Goal: find the strain along [001] under uniaxial stress at which the transverse strain of InAlSb2 (Cm) is -0.304 %, give or take 0.060 %. The calculations are done with PBEsol in VASP 6.6.1. Runs can only be done at the following settings: -2, -1, +1 and +2 %.

The first run, at -1 %, gives 0.315 %.

Given that a crystal that is stretched in one direction usually shrinks across it, and with the last value too high, the search moves on to +2 %. That run gives -0.609 %.

A straight line through the last two runs reaches the target at about +1.0 %. The nearest available setting is +1 %, which gives -0.308 %.

This falls inside the tolerance, so the search is finished.